Finding the biaxial strain in the (0001) plane at which Zr2SnC (P6_3/mmc) reaches a target in-plane stress

The aim is to find the biaxial strain in the (0001) plane at which Zr2SnC (P6_3/mmc) has an in-plane stress of 1.877 GPa, to within 0.400 GPa. The runs use r2SCAN in VASP 6.6.1. The available settings are -1.5, -0.75, +0.75 and +1.5 %, and no others.

We start at -1.5 % and get -3.612 GPa. We are too low at the moment. Since more stretching needs more tensile stress, -0.75 % is the sensible next step. It comes out at -1.825 GPa. Drawing a straight line through the last two results gives roughly +0.80 %. The nearest setting we can use is +0.75 %, and it gives 1.920 GPa. That matches 1.877 GPa within the tolerance, so no more runs are needed.